# Target transverse speed of sound in crystals of space group F-43m

The search looks among 17 crystals of space group F-43m for one with a transverse speed of sound of 3.101 km/s ± 0.100 km/s. Candidates are calculated one by one with PBEsol in VASP 6.6.1.

Known values of mean atomic mass for all candidates:

```json
[
  {"candidate": "Mg4TiSiO8", "mean atomic mass (u)": 21.51},
  {"candidate": "KNaGeF6", "mean atomic mass (u)": 27.63},
  {"candidate": "MgAl4CdS8", "mean atomic mass (u)": 35.79},
  {"candidate": "CsRbSnBr6", "mean atomic mass (u)": 90.72},
  {"candidate": "Li2CuGe", "mean atomic mass (u)": 37.51},
  {"candidate": "BaSrZrPdO6", "mean atomic mass (u)": 51.86},
  {"candidate": "CsRbLiInCl6", "mean atomic mass (u)": 55.28},
  {"candidate": "LiTiAlPd", "mean atomic mass (u)": 47.05},
  {"candidate": "LuAlNiRe", "mean atomic mass (u)": 111.71},
  {"candidate": "BaSrHfTiO6", "mean atomic mass (u)": 54.73},
  {"candidate": "ZrNi4Cu", "mean atomic mass (u)": 64.92},
  {"candidate": "Mg4TiSnO8", "mean atomic mass (u)": 27.98},
  {"candidate": "RbKWCl6", "mean atomic mass (u)": 57.90},
  {"candidate": "MgSc4ZnO8", "mean atomic mass (u)": 28.39},
  {"candidate": "Li2AlPd", "mean atomic mass (u)": 36.82},
  {"candidate": "TiAlIrRu", "mean atomic mass (u)": 92.03},
  {"candidate": "Fe2CoGe", "mean atomic mass (u)": 60.81}
]
```

For crystals of space group F-43m, earlier results indicate that the transverse speed of sound is mostly lower where the mean atomic mass is higher. The choice of candidates follows this trend.

1. The search begins with Mg4TiSiO8, which gives 5.134 km/s.
2. Above target, so the search moves to Fe2CoGe, with a higher mean atomic mass (60.81 u), and obtains 3.100 km/s.

This crystal meets the target of 3.101 km/s, and the search stops here.